# Finding the pressure that gives ZrMoN2 (R-3m) a wanted mean nearest-neighbour distance

We want the mean nearest-neighbour distance of ZrMoN2 (R-3m) to be 2.18 Å, within 0.01 Å, and vary the pressure to get there. The calculations use PET-OMat-S in UPET. The available settings are 0, 5, 10 and 20 GPa. Runs at other values are not possible.

Run 1 is at 0 GPa. It gives 2.22 Å. So far the result is too high. From physics we know that pressure usually brings the atoms closer together. Following that, the next run is at 5 GPa, which gives 2.21 Å.

A straight line through the last two runs reaches the target at about 20.0 GPa. The nearest available setting is 20 GPa, which gives 2.18 Å. Since this lies within the tolerance, the setting is accepted and the search ends.